### Finding the pressure that gives InAg3 (Cu3Au type) a set elastic constant C12

At which pressure does the elastic constant C12 of InAg3 (Cu3Au type) reach 129 GPa, within 2 GPa? PET-OMAD-S calculations in UPET 0.3.1 answer this. Calculations are limited to the settings 0, 2.5, 5 and 7.5 GPa.

The first run, at 0 GPa, gives 86 GPa. The first run used an end setting of the range and its result was too low, so only settings on one side remain. The next is 2.5 GPa, which gives 95 GPa. The change helped but was not enough. At 5 GPa, further along, the result is 117 GPa. A straight line through the last two runs reaches the target near 6.4 GPa. The nearest available setting is 7.5 GPa, which gives 129 GPa. That meets the target 129 GPa within the tolerance. Search complete after four runs.